For TaW2Mo (P2/m), I searched for the biaxial strain in the (001) plane that brings the mean nearest-neighbour distance to 2.711 Å ± 0.003 Å. All runs used MACE-MPA-0 in MACE 0.3.16. I can only run calculations at the following settings: 0, +0.75, +1.5 and +2.25 %.

I started at 0 % and obtained 2.754 Å. Because the first result was too high at the extreme setting, only one side of the range is left to search. I took +1.5 % next and obtained 2.720 Å. That moved toward the target but fell short. Going further, to +2.25 %, gave 2.705 Å. This search stops without a setting that meets the tolerance. The target of 2.711 Å falls between the results of the adjacent settings +1.5 % and +2.25 %, and neither is close enough. The best available is +2.25 %, which gave 2.705 Å. A linear estimate between them places the target at about +1.95 %.

The following table gives each run I performed, in the order in which it was done.

```
strain (%)	mean nearest-neighbour distance (Å)
0	2.754
1.5	2.720
2.25	2.705
```